Which of the crystals of space group I-42m has the wanted formation energy

The task is to find a crystal with a formation energy of -2.40 eV/atom, within 0.09 eV/atom, among 10 crystals of space group I-42m. Each candidate is calculated separately with MACE-MPA-0 in MACE 0.3.16. Previous calculations supply the volume per atom for all candidates. They are listed below.

```
candidate    volume per atom (Å³)
MnAu2SnS4                   22.91
Mg2AlCuTe4                  31.30
MnCu2SnS4                   20.60
CaTa2PbO6                   13.21
MnAg2SnS4                   23.90
NiSn3P4                     22.93
CaRu2PbO6                   12.35
BaSrTa2N2O4                 13.89
ZnBe3O4                      8.17
SrAl2SnO6                   10.74
```

The choice is guided by a trend seen in earlier results for crystals of space group I-42m. In these, the formation energy is mostly higher where the volume per atom is larger. We begin with Mg2AlCuTe4, which gives -0.62 eV/atom. Since the value is too high, the next candidate should have a smaller volume per atom. For MnCu2SnS4 (20.60 Å³), the result is -0.43 eV/atom. With MnCu2SnS4, the search moves away from the target. The volume per atom clearly does not account for everything. We proceed nonetheless. Since the value is too high, the next candidate should have a smaller volume per atom. For ZnBe3O4 (8.17 Å³), the result is -2.48 eV/atom. The tolerance is satisfied. The search ends with this crystal.